At which biaxial strain in the (100) plane does the volume per atom of Pt8Si7Ge (Pm) reach 15.88 Å³, within 0.01 Å³? We answer this with SevenNet-0 calculations in SevenNet. Only the settings -1.5, 0, +1.5 and +3 % are available for runs.

Starting at 0 %, the calculation gives 15.69 Å³. Because stretching a crystal usually gives it more volume, a result that is too low points to +3 % as the next setting. That run gives 15.88 Å³. The result matches the target of 15.88 Å³ within the tolerance, and the search stops after two runs.